The aim is to establish the biaxial strain in the (0001) plane for which the band gap of ZrHf2Se3S3 (P3m1) lies within 0.02 eV of 0.80 eV. To this end, runs at several settings were made with TASK in GPAW. Before these calculations, the structures were relaxed with a different method, r2SCAN+D3(BJ). Only the settings -1.5, -0.75, 0, +0.75 and +1.5 % are accessible to calculation.

The search begins at 0 %, where the value obtained is 0.91 eV. The value exceeds the target. One run alone does not indicate the direction of change, so a further run follows at −1.5 %, giving 0.66 eV. Drawing a straight line through the two most recent results, one expects the target at roughly −0.66 %. At −0.75 %, the nearest setting to this, the value is 0.79 eV. The result is thus close enough to the target, and the search is complete after three runs.

The runs described above are listed below in the order in which they were carried out.

```
strain (%),band gap (eV)
0,0.91
-1.5,0.66
-0.75,0.79
```